It is to be determined at which shear strain between [1-100] and [11-20] the mean nearest-neighbour distance of CrN (WC type) reaches 1.974 Å, within 0.001 Å. This is answered by calculations with LDA in SIESTA 5.4.2. The available settings are limited to 0, +1.12, +2.25 and +3.38 %, and no runs are possible at other values.

The initial setting is 0 %, for which the calculation gives 1.988 Å.

The first run was made at the extreme setting of the range, and the value obtained there was too high. Only settings on one side remain, so +1.12 % is run next. It gives 1.983 Å.

A straight line through the last two runs reaches the target at about +3.1 %. The nearest available setting, +3.38 %, is used next and gives 1.974 Å.

The target is thereby met within the tolerance, so no further runs are made.